**Reaching a wanted transverse strain in ZrCu (CsCl type): a scan of the strain along [110] under uniaxial stress**

The question here is which strain along [110] under uniaxial stress brings the transverse strain of ZrCu (CsCl type) to 0.31 % within 0.07 %. It is answered with PBEsol calculations in the unnamed code. The choice is limited to -1.6, -0.8, +0.8 and +1.6 %, because runs were possible only at these settings.

Starting at +0.8 % gives a value of -0.33 %. Up to this point the value was too low. It is known that a crystal that is stretched in one direction usually shrinks across it, so the search moved to -1.6 % and obtained 0.68 %. A linear estimate based on the last two runs points to about -0.72 %. We therefore run at -0.8 %, the closest available setting, and obtain 0.33 %. This meets the target within the tolerance, which ended the search.

The complete set of runs, in the order in which they were made, is shown in the table below.

| strain (%) | transverse strain (%) |
|---|---|
| 0.8 | -0.33 |
| -1.6 | 0.68 |
| -0.8 | 0.33 |